## Which value of the biaxial strain in the (0001) plane gives NbMoN2 (P-3m1) the wanted Fermi velocity

At which biaxial strain in the (0001) plane does the Fermi velocity of NbMoN2 (P-3m1) come to 5.85 ×10⁵ m/s, within 0.04 ×10⁵ m/s? We answered this with PBEsol calculations in GPAW. Only -2, -1, 0, +1 and +2 % are available as settings for the runs.

Starting at 0 %, we obtain 6.11 ×10⁵ m/s. The value is too high, and one run does not show which way to go. A run at +1 % gives 5.95 ×10⁵ m/s. The linear estimate is +1.6 %. The nearest setting we can use is +2 %. It gives 5.76 ×10⁵ m/s. The search ended without a setting that meets the tolerance. The results for the neighbouring settings +1 % and +2 % bracket the target of 5.85 ×10⁵ m/s, yet both miss it. +2 % comes closest, at 5.76 ×10⁵ m/s. A linear fit between the two points crosses the target at about +1.5 %.